## Finding the pressure that gives GeO2 (rutile) a target minimum optical phonon frequency

The aim of this search is to find the pressure at which the minimum optical phonon frequency of GeO2 (rutile) reaches 112 cm⁻¹, within 2 cm⁻¹. Each run is an LDA calculation in Quantum ESPRESSO. Only the settings 0, 4, 8, 12 and 16 GPa can be computed.

At 0 GPa, the first calculation gives 152 cm⁻¹. Because the first run was made at an extreme setting and came out too high, every remaining choice lies on one side of it. The workflow therefore moves to 8 GPa, and this run returns 134 cm⁻¹. The last two results define a straight line that reaches the target at about 17.8 GPa. Since the closest setting available is 16 GPa, the next run uses it and gives 113 cm⁻¹. That is close enough to the target of 112 cm⁻¹, and the search stops after three runs.